**BiBrO (P4/nmm): lattice parameter c as controlled by share of Bi replaced by Sb**

Target: a lattice parameter c of 7.742 Å ± 0.005 Å for BiBrO (P4/nmm). The setting varied is share of Bi replaced by Sb, and each run is an LDA calculation in SIESTA. The available settings are limited to 0, 25, 50, 75 and 100 %.

The search begins at 25 %, which yields 7.692 Å. The result is under the target, but one run alone gives no direction. At 75 %, the value is 7.741 Å. The result falls within the tolerance, which completes the search.